## Identifying a crystal with a prescribed band gap among crystals that contain yttrium

We searched among 11 crystals that contain yttrium for one with a band gap of 2.590 eV, within 0.100 eV, calculating the band gap with PBEsol in VASP for one candidate at a time. For each candidate, the mean nearest-neighbour distance obtained in earlier calculations is given in the table below.

```
candidate,structure,mean nearest-neighbour distance (Å)
LaYRu6Si4,P6/mmm,2.538
Y2Hf3PC4,R3m,2.365
YSc2AlN4,P2/m,2.211
YSc2Ga3N6,Pm,2.119
YScGa2N4,R3m,2.206
YAuO2,R-3m,2.071
Y3Al2GaN6,P3m1,2.006
Y2ZrPbO6,R32,2.112
YAlInP3,I4mm,2.577
LaY2Cu3O6,C2/m,1.932
Y2Sc2AlInP6,P2/m,2.671
```

The choice of candidates was guided by earlier results for crystals that contain yttrium, in which a larger mean nearest-neighbour distance mostly goes together with a smaller band gap. The first candidate, YSc2AlN4, gives a band gap of 0.163 eV. This is below the target, so we turned to a crystal with a smaller mean nearest-neighbour distance, namely LaY2Cu3O6 (1.932 Å), which gives 2.531 eV. With agreement within the tolerance, this crystal is the one sought, found after two runs.